Band gap across crystals with the wurtzite structure: searching for a target value

The question is which of 11 crystals with the wurtzite structure has a band gap of 4.20 eV, within 0.07 eV. The band gap is calculated with PBE+D3(BJ) in VASP 6.6.1, one candidate at a time. The table below gives the known mean atomic mass of each candidate.

| candidate | mean atomic mass (u) |
|---|---|
| AlN | 20.49 |
| GaSb | 95.74 |
| ZnSe | 72.18 |
| AgI | 117.39 |
| AlSb | 74.37 |
| AlAs | 50.95 |
| CdTe | 120.00 |
| AuSe | 137.97 |
| ZrCl | 63.34 |
| BiSe | 143.98 |
| InSb | 118.29 |

A rule of thumb from earlier work on crystals with the wurtzite structure: where the mean atomic mass is higher, the band gap is mostly smaller. This guides the choice here. For GaSb, the first one tried, the band gap is 0.00 eV. Too low. A lower mean atomic mass should help, so AlAs is next, with a mean atomic mass of 50.95 u, and it gives 1.71 eV. We are below the target, so I chose AlN, which has a lower mean atomic mass (20.49 u). The calculation gives 4.24 eV. So this crystal is the one, found after three runs.